Aim: among 10 phosphorus-doped crystals, find one with a maximum gap near the Fermi level of 1.856 eV (tolerance 0.070 eV). Each candidate is calculated in turn with HSE06, using VASP.

Earlier calculations already give the distance to the site's neighbours of every candidate. Listed below.

```
candidate  crystal structure                     defect  mean distance to neighbours (Å)
Al2O3                   R-3c  P-doped, cell of 40 atoms                           2.0836
Mg3BN3                P4/mmm  P-doped, cell of 56 atoms                           2.3647
GeN2                    Pa-3  P-doped, cell of 24 atoms                           1.9848
In2O3                   R-3c  P-doped, cell of 30 atoms                           2.5714
Mg8SiGe3               Pm-3m  P-doped, cell of 24 atoms                           2.7746
Li3NbO4                I-43m  P-doped, cell of 32 atoms                           2.4407
CuScO2              P6_3/mmc  P-doped, cell of 32 atoms                           1.9776
PbTe               rock salt  P-doped, cell of 32 atoms                           3.1196
Zr3GeO8                I-42m  P-doped, cell of 24 atoms                           2.5310
InAgSe2                I-42d  P-doped, cell of 40 atoms                           2.4750
```

For phosphorus-doped crystals, a larger distance to the site's neighbours has mostly gone with a smaller maximum gap near the Fermi level in earlier results. This guides the choice here. Began with P-doped In2O3 and got 0.823 eV. That is below the target. Moved to a smaller distance to the site's neighbours with P-doped Li3NbO4, at 2.4407 Å. Result: 1.844 eV. Match found: this is the crystal that was looked for. Search closed.